### BaSrTi2O6 (P4/mmm): finding the biaxial strain in the (001) plane that gives the wanted volume per atom

At what biaxial strain in the (001) plane does the volume per atom of BaSrTi2O6 (P4/mmm) come to 12.06 Å³ within 0.02 Å³? I determined this with LDA calculations in VASP. The available runs cover -1.5, -0.75, 0, +0.75 and +1.5 % and nothing in between.

The first run, at 0 %, gives 11.93 Å³.

At this point the value was too low, and it is known that stretching a crystal usually gives it more volume. Following that, I tried +1.5 %, which gave 12.18 Å³.

A linear estimate gives about +0.78 %. The nearest available setting is +0.75 %, and there the value is 12.06 Å³.

This result meets the target within the tolerance, and three runs were enough.